# Locating a prescribed transverse speed of sound within crystals of space group P3m1 that contain selenium

This search runs through 12 crystals of space group P3m1 that contain selenium one at a time, calculating the transverse speed of sound with Stillinger-Weber in LAMMPS 22 Jul 2025, until one gives 2.006 km/s within 0.050 km/s.

From earlier calculations, the mean nearest-neighbour distance is known for each candidate. The values are:

```
candidate	mean nearest-neighbour distance (Å)
Zn6TeSe3S2	2.43
Cd4TeSeS2	2.57
Zn4TeSeS2	2.42
Zn2CdTe2Se	2.58
Cd3Hg3Te4Se2	2.71
Cd5HgSe2S4	2.54
Zn3Cd3Se2S4	2.43
Cd4Se3S	2.58
Hg3Te2Se	2.71
Hg4TeSeS2	2.58
Cd3SeS2	2.54
ZnCd2HgSe2S2	2.49
```

Among crystals of space group P3m1 that contain selenium, a larger mean nearest-neighbour distance has mostly gone with a lower transverse speed of sound in earlier results. The search uses this as a guide.

The calculation for Cd4TeSeS2 comes first and yields 2.371 km/s. Since the value is above the target, the search moves to a larger mean nearest-neighbour distance. Zn2CdTe2Se, at 2.58 Å, yields 2.033 km/s. This matches 2.006 km/s within the tolerance. The search ends here.